### Search over share of C replaced by B for a target lattice parameter a of Ta3NbC2 (P2/m)

For Ta3NbC2 (P2/m), the share of C replaced by B is sought at which the lattice parameter a equals 5.3765 Å to within 0.0004 Å. The runs were made in VASP with PBEsol. For this question, results can be obtained at 0, 6.25, 12.5 and 25 % only.

A first run was made at 25 %, giving 5.3872 Å. As the value from the first run, made at the edge of the available settings, was too high, only settings on one side are left to be considered. The run with 6.25 % gives 5.3755 Å. The target lies between the results at 6.25 % and 25 %, so 12.5 % was tried next. It gave 5.3764 Å. This agrees with the target of 5.3765 Å within the tolerance. The search is therefore completed, after three runs.